### Search for a target Fermi velocity among crystals that contain silicon

We looked for a Fermi velocity of 4.351 ×10⁵ m/s, within 0.200 ×10⁵ m/s, among 8 crystals that contain silicon. One candidate at a time was calculated with PW91 in PySCF 2.15.1. All structures were first relaxed with PBE, a method other than the one used here.

The candidates and their known mean atomic mass are listed below.

| candidate | mean atomic mass (u) |
|---|---|
| MnNi2Si (Heusler) | 50.1 |
| SiSn (P-3m1) | 73.4 |
| Pt2SiGe (P4/mmm) | 122.7 |
| MnCo2Si (Heusler) | 50.2 |
| PtSi (zinc blende) | 111.6 |
| PtSi (rock salt) | 111.6 |
| MnFe2Si (Heusler) | 48.7 |
| SiGe (NiAs type) | 50.4 |

In earlier results for crystals that contain silicon, crystals whose mean atomic mass is higher mostly have a higher Fermi velocity. We rely on this trend when selecting candidates.

We started with PtSi (rock salt), which gave 9.179 ×10⁵ m/s. Since the value was above the target, we chose a crystal with a lower mean atomic mass. The choice was SiSn, at 73.4 u, which gave 4.339 ×10⁵ m/s. It is therefore the crystal that was looked for. The search required two runs.